### Exercise: choosing among sheets that contain selenium by minimum direct gap

Find, among 9 sheets that contain selenium, one with a minimum direct gap of 2.260 eV within 0.060 eV. Each candidate is calculated in turn with PBE+D3 in VASP. Below, mean nearest-neighbour distance for each candidate, taken from earlier calculations.

```
candidate                           form  mean nearest-neighbour distance (Å)
In2SeS                      single layer                                2.605
Bi2Se3              parallel, Se over Se                                2.911
GaInSe2    turned 180°, Se over a hollow                                2.579
Sb2Se3                          2 layers                                2.675
Al2SeS                      single layer                                2.391
Bi2Te2Se                        3 layers                                3.068
As2Se3                          2 layers                                2.669
SnSeS                       single layer                                2.649
Ga2SeS                      single layer                                2.417
```

Earlier results for sheets that contain selenium show mean nearest-neighbour distance and minimum direct gap mostly moving in opposite directions: a larger mean nearest-neighbour distance, a smaller minimum direct gap. The next candidate is chosen accordingly.

First, As2Se3. Its minimum direct gap comes out as 0.629 eV. Too low, so the next pick has a smaller mean nearest-neighbour distance: Al2SeS, 2.391 Å, giving 2.684 eV. A linear estimate places the target at about 2.448 Å in mean nearest-neighbour distance. Of the remaining crystals, Ga2SeS (2.417 Å) is nearest. Result: 2.221 eV. This is the one looked for. It agrees with 2.260 eV within the tolerance.